Finding a target density among crystals that contain nitrogen

Here is how I searched the 8 crystals that contain nitrogen for one with a density of 8.5 g/cm³, to within 0.2 g/cm³. Each density was calculated separately with PBEsol in the unnamed plane-wave code.

Below is a table of the candidates with their mean atomic mass, known in advance.

```
candidate           mean atomic mass (u)
AlGa3P2N2 (I4/mmm)                 40.76
Al2Ga4P3N3 (Pm)                    38.98
ZrNbW2N2 (Amm2)                    96.64
YSc3N (Pm-3m)                      47.56
ScB3N4 (P-43m)                     16.68
ScN (P4_2/mnm)                     29.48
MgHfN2 (R-3m)                      57.70
HfGeN2 (R3m)                       69.78
```

Since earlier results for crystals that contain nitrogen show that a higher mean atomic mass mostly comes with a higher density, I let this guide the choice.

For YSc3N, the first one I calculated, the result was 4.1 g/cm³. This was too low, which called for a higher mean atomic mass. I chose HfGeN2 at 69.78 u, and the result was 8.9 g/cm³. This was too high, which called for a lower mean atomic mass. I chose MgHfN2 at 57.70 u, and the result was 8.6 g/cm³. This is therefore the crystal the search was meant to find, reached after three runs.